r2SCAN calculations in VASP 6.6.1 are used to find the biaxial strain in the (0001) plane that gives TaW2Mo3C6 (P3m1) a density of 11.60 g/cm³. A result within 0.02 g/cm³ counts as a match. Only -0.75, 0, +0.75 and +1.5 % can be used as settings.

At 0 %, the first result is 11.88 g/cm³. So far the result is too high. Since stretching a crystal usually lowers its density, the search moves to +0.75 %. The value there is 11.73 g/cm³. A linear estimate from the last two runs puts the target near +1.40 %. The run is made at +1.5 %, the closest available setting. The result is 11.59 g/cm³. This lies close enough to the target of 11.60 g/cm³. The search stops after three runs.